Candidates: 12 crystals of space group Cmcm. Target: a volume per atom of 14.6 Å³, within 0.1 Å³. Method HSE06, code unnamed, one candidate per run. Known values of mean atomic mass for the candidates:

| candidate | mean atomic mass (u) |
|---|---|
| VSi2 | 35.70 |
| HfTi2AlN | 63.04 |
| AgBF4 | 32.45 |
| CaNiO2 | 32.69 |
| TaSi2 | 79.04 |
| In | 114.82 |
| TiCu2 | 58.32 |
| NbSi2 | 49.69 |
| LiBF4 | 15.62 |
| SrZnO2 | 46.25 |
| NbB | 51.86 |
| Cu2Pt | 107.39 |

Earlier results for crystals of space group Cmcm show that those with a higher mean atomic mass mostly have a larger volume per atom. This guides the choice.

Starting with TaSi2 gives a volume per atom of 14.9 Å³. This is too high, so the next candidate has a lower mean atomic mass: HfTi2AlN, with 63.04 u. It gives 14.6 Å³. This crystal meets the criterion, so no further candidates are checked.